Here we have 14 crystals of four elements, and we want the one whose band gap on the k-point mesh is 5.90 eV, give or take 0.20 eV. The band gap on the k-point mesh of each candidate gets calculated with PBE+U in VASP, one after the other. Gaps under 0.1 eV are given as zero.

We can write down the formation energy for each candidate, since earlier calculations already give it:

```
candidate     structure  formation energy (eV/atom)
Ca4V3MnO13          R3m                       −2.67
K2VB2O6            R-3m                       −2.59
EuDyNi2Pb      P4_2/mnm                       −0.30
Rb2TaVO6           C2/m                       −2.65
Sr2Mg2NiF10        C2/m                       −3.66
GdGa3B4O12          R32                       −2.77
K2Cr2Ga2O7        P-3m1                       −1.93
Ba3VIr2O9      P6_3/mmc                       −2.32
Ca2Co2SiO7      P-42_1m                       −2.53
KNa3Cr2F12        P-4m2                       −2.86
Li2Mn3SbO8         P31c                       −2.12
Gd3In2Pd6Sn3       Pmmn                       −0.73
MnGaFeO4           Imma                       −2.02
MnCoP2O7             C2                       −2.42
```

Because earlier results for crystals of four elements show a higher formation energy mostly paired with a smaller band gap on the k-point mesh, the formation energy guides which candidate to try. Starting with KNa3Cr2F12, we get a band gap on the k-point mesh of 1.80 eV. Below the target. Next is Sr2Mg2NiF10, whose formation energy is lower at −3.66 eV/atom, giving 5.84 eV. Finally, Sr2Mg2NiF10 comes out at 5.84 eV, close enough to 5.90 eV, and we stop after two runs.